Zn6Cd2SeS7 (Cm): adjusting biaxial strain in the (010) plane to obtain a required mean nearest-neighbour distance

The aim is to find the biaxial strain in the (010) plane at which Zn6Cd2SeS7 (Cm) attains a mean nearest-neighbour distance of 2.389 Å (tolerance 0.001 Å). Calculations with Stillinger-Weber in LAMMPS are used to answer this. Only the settings -0.75, 0, +0.75 and +1.5 % are accessible to the calculations.

The search begins at +0.75 %, which gives 2.382 Å.
At this stage the result is too low. It is known that stretching a crystal usually moves its atoms apart. The search therefore moves to +1.5 %, where the value is 2.389 Å.
The value is sufficiently close to the target of 2.389 Å, and the search is complete after two runs.